**A search over films that contain bromine for a given ionisation energy**

Calculations with r2SCAN in GPAW are used to identify which of 10 films that contain bromine has an ionisation energy of 6.795 eV, to within 0.080 eV. They are done one candidate at a time. The band gap of each candidate is known from earlier calculations and is listed in the following table.

```
candidate       crystal structure                               film  band gap (eV)
RbBrO3(11-20)                 R3m                              6.1 Å            5.0
KBrO3(11-20)                  R3m                             11.9 Å            4.4
CuBr(110)             zinc blende                              4.0 Å            1.8
K2PtBr6(111)                Fm-3m                             11.5 Å            1.6
KAgBr2(10-10)               P-3m1                              3.7 Å            2.9
Si2Ge2Br(0001)                  –  13 Å, H-capped, Br at the surface            0.7
BaBr2(001)                   Pnma                             19.7 Å            4.9
K2HBrO(100)                P2_1/m                              6.3 Å            4.0
Cs2IBr(110)                P4/mmm                              6.2 Å            4.4
CaBrCl(110)                  P2/m                             10.6 Å            5.2
```

Since earlier results for films that contain bromine show that a larger band gap mostly comes with a higher ionisation energy, the candidates are chosen with this in mind.

Starting with RbBrO3(11-20), the ionisation energy is found to be 6.883 eV. Since the value lies above the target, KBrO3(11-20) follows, with its smaller band gap of 4.4 eV. It yields 6.790 eV. Since this is within the tolerance, this crystal is the one that was looked for.